Calculations with r2SCAN in VASP 6.6.1 are run on one candidate at a time to find which of 11 crystals that contain nitrogen has an effective hole mass of 0.584 mₑ, within 0.008 mₑ.

The following table lists the candidates together with their band gap, which earlier calculations had already provided.

```json
[
  {"candidate": "ZnAl2SnN4", "structure": "Pm", "band gap (eV)": 1.24},
  {"candidate": "YScGaN3", "structure": "P3m1", "band gap (eV)": 1.20},
  {"candidate": "Al2GaP2N", "structure": "Imm2", "band gap (eV)": 1.20},
  {"candidate": "YSc4InN6", "structure": "P2/m", "band gap (eV)": 0.92},
  {"candidate": "Al2Ga3BN6", "structure": "P3m1", "band gap (eV)": 3.28},
  {"candidate": "Y2Sc2InN5", "structure": "C2/m", "band gap (eV)": 1.16},
  {"candidate": "Al5P4N", "structure": "Imm2", "band gap (eV)": 0.89},
  {"candidate": "YScInN3", "structure": "Cm", "band gap (eV)": 1.42},
  {"candidate": "Al2In3BN6", "structure": "P3m1", "band gap (eV)": 0.96},
  {"candidate": "Mg3ZnW4N8", "structure": "C2/m", "band gap (eV)": 0.90},
  {"candidate": "CuSeCN", "structure": "P6_3mc", "band gap (eV)": 2.17}
]
```

The choice of candidates followed a trend seen in earlier results for crystals that contain nitrogen, where a larger band gap mostly comes with a larger effective hole mass.

The search starts with Al2Ga3BN6, whose effective hole mass comes out at 0.640 mₑ. The result is too high. A crystal with a smaller band gap is chosen next, namely CuSeCN, with 2.17 eV, and the calculation gives 0.581 mₑ. With this the search ended, since this crystal meets the target of 0.584 mₑ, after two runs in total.